For ScGaO3 (R32), the pressure giving a minimum direct gap of 3.767 eV within 0.020 eV is sought through PBE calculations in the unnamed code. Runs are available at 0, 4, 8 and 16 GPa and at no intermediate values.

The first run, at 16 GPa, gives 4.232 eV. Here the first setting, taken from one end of the range, gave too high a result. Consequently, the search moves to 8 GPa, which gives 4.032 eV.

Linear estimation from the last two points suggests about -2.6 GPa, so 0 GPa is run next, yielding 3.760 eV. Agreement with the target of 3.767 eV is within the tolerance, which concludes the search after three runs.